We look for a mean nearest-neighbour distance of 1.6008 Å, within 0.0400 Å, among 15 crystals of space group I4/mmm. Each candidate is calculated in turn with SevenNet-l3i5 in SevenNet. We already have the mean atomic mass for all candidates, as listed here.

| candidate | mean atomic mass (u) |
|---|---|
| Pb3SeS2 | 127.45 |
| Mn5CoPt2 | 90.47 |
| TaGe2 | 108.74 |
| MnNi3 | 57.75 |
| Cr2In | 72.94 |
| CaCu2Ge2 | 62.49 |
| CsO2 | 54.97 |
| ZrHf2O6 | 60.47 |
| Au3Pd5 | 140.38 |
| Na5Br4Cl | 47.00 |
| HfAl2CN2 | 45.41 |
| SiO2 | 20.03 |
| La2BiO2 | 103.76 |
| BaRuBi2 | 164.09 |
| Ni2IrSi6 | 53.12 |

For crystals of space group I4/mmm, earlier results suggest that mean atomic mass and mean nearest-neighbour distance rise together: a higher mean atomic mass usually means a larger mean nearest-neighbour distance. This is how the candidates are chosen.

The search begins with CsO2, whose mean nearest-neighbour distance is 1.9011 Å.

Above the target. Next is SiO2, with a mean atomic mass of 20.03 u, which is lower. The calculation gives 1.6159 Å.

So this crystal meets the target 1.6008 Å, and no further candidates need to be checked.